To find where the minimum direct gap of TiO2 (C2/m) comes to 3.034 eV, within 0.005 eV, we vary the pressure and calculate each setting with PBE in the unnamed code. Only the settings 0, 2, 4 and 6 GPa are available for calculation.

A first calculation at 0 GPa yields 2.938 eV. The search starts at an extreme setting, and the value there is too low. That leaves only one direction to go. Setting 2 GPa comes next and yields 2.973 eV. A linear estimate from the last two results points to about 5.5 GPa. We run the closest setting, 6 GPa, and get 3.037 eV. This result lies close enough to the target of 3.034 eV, and the search ends after three runs.

The table below lists every run described above, in the order we carried them out.

| pressure (GPa) | minimum direct gap (eV) |
|---|---|
| 0 | 2.938 |
| 2 | 2.973 |
| 6 | 3.037 |